This section describes a search over 11 crystals of three elements. The target is a mean nearest-neighbour distance of 2.18 Å, with a tolerance of 0.04 Å, and each mean nearest-neighbour distance is computed with r2SCAN in VASP, one candidate at a time. The table below lists the mean atomic mass of each candidate, which is already known.

| candidate | mean atomic mass (u) |
|---|---|
| Re2WO9 (P-3m1) | 58.4 |
| Ta2NbN3 (P-62m) | 82.8 |
| Ni2SeS (P-6m2) | 57.1 |
| Zn2PbS3 (P-3m1) | 72.4 |
| Hf3GeO8 (P2/m) | 61.3 |
| Co5AuSn6 (P-3m1) | 100.3 |
| Sc2AlN3 (P-3m1) | 26.5 |
| Na2PtI6 (Fm-3m) | 111.4 |
| BaSrPb4 (P2_1/m) | 175.6 |
| Al3Cu2Pt (Fmm2) | 67.2 |
| Zn3HgTe4 (Cm) | 113.4 |

Earlier results suggest a useful rule for crystals of three elements: those with a higher mean atomic mass mostly have a larger mean nearest-neighbour distance. The search followed this rule.

First we calculate Zn2PbS3 and obtain 2.62 Å.

Too high, so we move to a lower mean atomic mass. The candidate Sc2AlN3 has 26.5 u and gives 2.16 Å.

This is within the tolerance of the target value, so this crystal is the one we wanted and no further candidates need to be checked.